The question is at which strain along [0001] under uniaxial stress the mean nearest-neighbour distance of MgCd5S6 (P31m) reaches 2.4954 Å, within 0.0005 Å. I answered it with PBEsol calculations in VASP 6.6.1. Calculations can only be done at 0, +1, +2 and +3 %.

I started at +1 %, which gives 2.4939 Å. So far the value is too low. The next setting follows from the fact that stretching a crystal usually moves its atoms apart, which points to +3 %. Its result is 2.4994 Å. From the last two runs, a linear estimate lands at about +1.5 %. At +2 %, the closest setting available, the result is 2.4965 Å. The search ends without a match. The results for +1 % and +2 %, which are adjacent settings, bracket 2.4954 Å, yet both miss the tolerance. Best is +2 % with 2.4965 Å, and interpolating linearly gives about +1.6 %.